Search over share of Ni replaced by Pt for a prescribed mean nearest-neighbour distance in LaNi5 (P6/mmm)

Target: a mean nearest-neighbour distance of 2.6959 Å (tolerance 0.0100 Å) for LaNi5 (P6/mmm), adjusted through the share of Ni replaced by Pt. Method: optB88-vdW, VASP. Calculations are available only at 0, 20, 60, 80 and 100 %.

Starting at 100 %, the calculation gives 2.7959 Å.

A value that is too high at the very end of the range leaves only the settings on one side to be tried, and the search accordingly moved to 60 %, where the result was 2.6683 Å.

Since the results at 60 % and 100 % bracket the target, 80 % was chosen next. It gives 2.6972 Å.

The result agrees with the target of 2.6959 Å within the tolerance, so no further runs were made.

An interpolation between the runs gives about 79.1 % as the setting for exactly 2.6959 Å.